Our question is at what pressure the lattice parameter c of TiS2 (rutile) reaches 3.381 Å, allowing a tolerance of 0.003 Å. To answer it, we run calculations with r2SCAN in the unnamed code. Only 0, 2, 4 and 6 GPa are available as settings for the runs, and any answer must be chosen from among them.

At 0 GPa, the starting point of the search, the result is 3.423 Å. Since the result so far is too high and since pressure usually shortens the lattice parameters, the sensible next step is 2 GPa. Running it gives 3.402 Å. A straight line through the last two runs reaches the target at about 4.0 GPa. The nearest setting available is 4 GPa, and it gives 3.381 Å. The result lies within the tolerance, which means the search is finished. Reaching 3.381 Å took three runs.